We search for the strain along [11-20] under uniaxial stress that brings the density of Nb5N6 (P6_3/mcm) to 7.59 g/cm³, within 0.01 g/cm³, using PET-OMAD-S calculations in UPET. Results can be obtained for 0, +1.2, +2.4 and +3.6 %, but not for intermediate or other settings.

A first run at +1.2 % gives 7.55 g/cm³.

As the value is too low and stretching a crystal usually lowers its density, the next run uses 0 %. The result is 7.59 g/cm³.

The result meets the target of 7.59 g/cm³ within tolerance, so the search stops here, after two runs.